Using the unnamed code with PBEsol, we locate the share of O replaced by F at which HfTi3O8 (Amm2) reaches a lattice parameter a of 3.7316 Å to within 0.0020 Å. The available settings are limited to 0, 3.12, 6.25 and 12.5 %.

At 12.5 %, the first calculation yields 3.6875 Å. The result at the extreme setting lies below the target, which leaves settings on a single side. Of these, 6.25 % is the next to run, and it returns 3.6915 Å. The direction is right but the step too small, so the next run uses 3.12 % and gives 3.7227 Å. The last step went the right way but not far enough, so we continue to 0 %. This gives 3.7314 Å. This meets the target: at 0 %, the value is 3.7314 Å, after four runs in total.